# The maximum zone-centre phonon frequency without LO shift across crystals that contain chromium: finding a match

Here the question is which crystal among 10 crystals that contain chromium reaches a maximum zone-centre phonon frequency without LO shift of 465 cm⁻¹, within 10 cm⁻¹. We calculate the maximum zone-centre phonon frequency without LO shift candidate by candidate with MACE-MPA-0 in MACE 0.3.16. For every candidate the volume per atom is known from earlier calculations, and the table below summarises these values.

| candidate | structure | volume per atom (Å³) |
|---|---|---|
| CrIn2O4 | spinel | 13.68 |
| Cr2AlCo | F-43m | 11.90 |
| TiCr3Si4 | R3 | 13.12 |
| MgCr4Te8 | R-3m | 27.49 |
| Cr3CN2 | P-3m1 | 8.31 |
| ThCr2Ge2 | I4/mmm | 18.35 |
| HfCrC2 | R-3m | 10.17 |
| HfCr2N3 | I4/mmm | 10.15 |
| Cr4MoN5 | R-3m | 9.08 |
| Cr2WSi6 | C222 | 12.56 |

Since earlier results for crystals that contain chromium show that those with a larger volume per atom mostly have a lower maximum zone-centre phonon frequency without LO shift, we let the volume per atom guide our choice.

The calculation for MgCr4Te8, our first candidate, yields 216 cm⁻¹. Because the value is below the target, we look for a smaller volume per atom and take ThCr2Ge2 (18.35 Å³). Its result is 251 cm⁻¹. Too low. A crystal with a smaller volume per atom should bring us closer, so we try Cr4MoN5 with 9.08 Å³, which gives 460 cm⁻¹. This crystal is therefore the one we were looking for, and the search ends here.